Among 13 crystals that contain silicon, we searched for one with an effective hole mass of 1.43 mₑ, within 0.05 mₑ, calculating the effective hole mass with PBEsol in FLEUR for one candidate at a time. Prior to these calculations, the structures were relaxed with r2SCAN. Values of the band gap from earlier calculations were available for all candidates and are given below.

| candidate | structure | band gap (eV) |
|---|---|---|
| SiC | zinc blende | 1.2 |
| Ti2SiGeO8 | Immm | 1.1 |
| SiGe | zinc blende | 0.5 |
| ZrSiC2 | R3m | 1.0 |
| NbRhSi | half-Heusler | 0.4 |
| Ca2SiGeO6 | Fm-3m | 2.2 |
| Si2SnPbO8 | Cmmm | 1.0 |
| SiSn | zinc blende | 0.4 |
| TiSiC2 | P3m1 | 1.0 |
| Al2Si2O7 | Fd-3m | 3.7 |
| Si2GeSnO8 | Cmmm | 2.6 |
| Ca6Si2SO | C2/m | 0.6 |
| Tl2SiF6 | Fm-3m | 4.8 |

Earlier results for crystals that contain silicon showed that those with a larger band gap mostly had a larger effective hole mass. This trend guided the choice of candidates. The calculation for ZrSiC2, the first candidate, yielded 0.80 mₑ. The value lay below the target, and the search moved to a larger band gap. The candidate Si2GeSnO8, with a band gap of 2.6 eV, gave 1.31 mₑ. To raise the result, we selected Al2Si2O7, whose band gap of 3.7 eV was larger, and obtained 1.41 mₑ. The search among crystals ended here, as this candidate matched the target within the tolerance.